Searching crystals of space group P-43m for a chosen minimum direct gap

Using PBEsol in VASP 6.6.1, we search 9 crystals of space group P-43m for one with a minimum direct gap of 3.554 eV, allowing a deviation of 0.050 eV. Candidates are calculated one at a time. Note the two steps: the structures were relaxed with PBE, and the properties were calculated afterwards with a different method. Here are the candidates with their mean atomic mass, which is known in advance.

```
candidate   mean atomic mass (u)
Al3GaP4                       34
Li4Zn4AsP3                    38
Ga3InP4                       56
MgZn3O4                       36
Mg4Cu4AsP3                    43
Na4Zn4AsP3                    43
MgCd3O4                       53
NaLi4Ag3S4                    42
ScAl3N4                       23
```

The choice of candidate is guided by earlier results for crystals of space group P-43m, in which a higher mean atomic mass mostly came with a smaller minimum direct gap. For Mg4Cu4AsP3, the first candidate, the calculated minimum direct gap is 0.458 eV. Too low. The next choice is ScAl3N4, with a lower mean atomic mass of 23 u, and it yields 3.582 eV. The search ends here, as this crystal matches what we were looking for.